The question is at what pressure the lattice parameter c of H4CSN2 (Pmc2_1) equals 6.970 Å, give or take 0.040 Å. Each run is an HSE06+D3 calculation in VASP. Calculations can be done at 0, 1, 2 and 4 GPa and at no other setting.

We start at 0 GPa and get 7.511 Å.

We are too high at the moment. Since pressure usually shortens the lattice parameters, 2 GPa is the sensible next step. It comes out at 6.989 Å. With 6.989 Å at 2 GPa, the target is met after two runs.